**Finding a target effective electron mass among crystals of space group Cm**

Which of 10 crystals of space group Cm has an effective electron mass of 0.078 mₑ, within 0.010 mₑ? We calculate the effective electron mass with PBE+D3 in GPAW 26.7.0, one candidate at a time. These calculations start from structures relaxed with r2SCAN.

Each candidate's band gap has been calculated before. The values are listed below.

```
candidate     band gap (eV)
ZnCd3TeSe2S            0.60
Al8In2Sb5P5            0.53
MgCd5S6                1.42
Al5Ga3Sb3As5           0.32
CaMg2CdSe4             1.91
Al5Ga3Sb8              0.50
Zn3CdTeSe2S            0.86
Cd5PbS6                1.09
ZnCd5S6                1.20
Cd5HgS6                0.80
```

For crystals of space group Cm, a larger band gap mostly means a larger effective electron mass. We use this to choose the next candidate.

We start with ZnCd5S6. The result is 0.129 mₑ.

The result is above the target. Next: a crystal with a smaller band gap, namely Zn3CdTeSe2S (0.86 eV). Result: 0.097 mₑ.

A straight line through the last two results reaches the target at a band gap near 0.66 eV. The closest candidate still left is ZnCd3TeSe2S (0.60 eV), which gives 0.072 mₑ.

That matches the target. The search stops here.